Candidate selection for a required ionisation energy among films that contain yttrium

We require a crystal, from 14 films that contain yttrium, whose ionisation energy is 3.9 eV (tolerance 0.1 eV). Each candidate is calculated in turn with VASP at the PBEsol level.

For each candidate, the band gap from previous calculations is tabulated below.

| candidate | crystal structure | film | band gap (eV) |
|---|---|---|---|
| Y2Al5In3N10(11-20) | – | 8 Å, Y at the surface | 1.460 |
| YScAlN3(11-20) | P3m1 | 8.0 Å | 0.687 |
| Y3AlO6(010) | Cm | 3.5 Å | 2.988 |
| Y2Si3N4O3(100) | P-42_1m | 7.6 Å | 1.379 |
| Y2Sc3N5(110) | I4/mmm | 4.7 Å | 0.366 |
| YScIn2N4(11-20) | – | 7 Å, Y at the surface | 1.182 |
| YAsO4(001) | I4_1/a | 8.4 Å | 3.699 |
| LaYO3(010) | P2_1/m | 7.5 Å | 2.959 |
| LaLuY2O6(11-20) | P3m1 | 3.7 Å | 2.857 |
| BaY2NiO5(100) | Immm | 3.7 Å | 0.976 |
| YScO3(11-20) | R3c | 8.3 Å | 3.627 |
| YSc4N5(110) | I4/mmm | 4.6 Å | 0.199 |
| YScN2(010) | C2/m | 6.6 Å | 0.879 |
| LiYS2(11-20) | R-3m | 5.8 Å | 1.208 |

Among films that contain yttrium, a larger band gap has generally gone with a higher ionisation energy in earlier results, and the search is steered accordingly.

YAsO4(001) was calculated first and gives 7.4 eV.

Since the value is too high, the search moves to a smaller band gap and takes YSc4N5(110) (0.199 eV), which yields 3.0 eV.

The last two results, joined by a straight line, point to a band gap of about 0.915 eV. YScN2(010), with 0.879 eV, is the closest remaining candidate and gives 3.1 eV.

The value falls short of the target. We therefore moved to Y2Al5In3N10(11-20), whose band gap is larger at 1.460 eV, and obtained 3.7 eV.

This is below the target, so a crystal with a larger band gap was chosen next: LaLuY2O6(11-20), whose band gap is 2.857 eV. It gives 4.6 eV.

Outcome: no match found. The guiding rule, taken together with the results so far, places the band gap of the required crystal between 1.460 eV and 2.857 eV. No untried candidate lies in that interval. Closest result recorded: Y2Al5In3N10(11-20), with 3.7 eV.